This entry records a search for the biaxial strain in the (100) plane at which Sr2PtTeO6 (I4/m) attains a strain normal to the plane of -1.67 % to within 0.20 %, using SevenNet-l3i5 in SevenNet. Calculations for this entry are available only at -1.5, -0.75, +0.75 and +1.5 %.

A first calculation at -0.75 % returns 0.86 %. So far the result is too high. It is known that a crystal that is stretched in a plane usually gets thinner across it, so +1.5 % is the natural next step, and it gives -1.69 %. The result lies within the allowed deviation from the target, so the search ends after two runs.